To find which of 15 crystals of 5 elements reaches a mean nearest-neighbour distance of 2.558 Å to within 0.030 Å, candidates were calculated in turn using SevenNet-0 as implemented in SevenNet. For all candidates, the mean atomic mass is known beforehand, as shown below.

```
candidate,structure,mean atomic mass (u)
In4Co3Ni3AgPd,Pm,86
BaSrDyNbO6,F-43m,58
Y2Sc2ZrHfO10,Cm,44
Ba3Ca3GaBiO2,P-4m2,84
In4Co5NiAgPd,Pmm2,86
Cu2HgSiTe3S,Cm,96
Al5InSbAs4P,Cm,59
Fe2CoNiPt3Rh,Pmm2,115
Al3In3Sb2As3P,P31m,77
Sc2BiSbTe4Se2,Pm,109
NaSrLaTeO6,F-43m,47
Ba3Ca3AlBiO2,P-4m2,80
BaZrNbSnO6,P4mm,54
BaSrTiPbO6,Pmm2,58
BaSrZrTiO6,F-43m,46
```

In earlier results for crystals of 5 elements, the mean atomic mass and the mean nearest-neighbour distance mostly rise together, and this relation guided which candidate came next. The search begins with NaSrLaTeO6, which gives 2.144 Å. The value being too low, the search turns to Ba3Ca3GaBiO2, which has a higher mean atomic mass (84 u). Its calculated value is 2.761 Å. A straight line through the last two results puts the target at a mean atomic mass of about 72 u. Of the remaining candidates, Al3In3Sb2As3P comes closest with 77 u, and it gives 2.536 Å. Its result meets the target of 2.558 Å within the tolerance, which identifies it as the crystal sought.